We ask at which pressure the density of NiRuGe2 (P2_1) reaches 9.564 g/cm³ within 0.030 g/cm³, and answer this with PBE calculations in VASP. We compute this quantity only at 0, 4, 8 and 12 GPa.

A first calculation at 4 GPa gives 9.386 g/cm³. Because pressure raises the density and the present value is too low, we choose 8 GPa as the next setting. It gives 9.583 g/cm³. This result lies within the tolerance, and the search ends.